You want to know which of 11 crystals that contain oxygen comes to a Young's modulus of 218.72 GPa, give or take 5.00 GPa. I work through them one at a time with PBEsol in VASP 6.6.1.

From earlier calculations, the candidates have the following values of formation energy.

```
candidate	formation energy (eV/atom)
CdSnO3 (R-3)	-1.522
PbO (rock salt)	-1.047
NbGaO4 (I-4m2)	-2.375
CaHf2PbO6 (P4/mmm)	-2.991
Ti3GeN4O2 (P1)	-1.565
GaCu2BiO4 (P-3m1)	-0.979
YBiO3 (P3m1)	-2.427
YScV2O8 (I-4)	-3.017
SiGePb2O8 (Cmm2)	-1.497
ScAl2InO6 (P-3m1)	-2.878
BaSrZnTeO6 (F-43m)	-2.086
```

The choice follows a trend from earlier results for crystals that contain oxygen: a higher formation energy mostly comes with a lower Young's modulus.

My first calculation is for Ti3GeN4O2 and gives 81.80 GPa.

Too low, so I move to a lower formation energy. CaHf2PbO6 has −2.991 eV/atom and comes out at 217.28 GPa.

That is within the tolerance, so this is the crystal the search was for.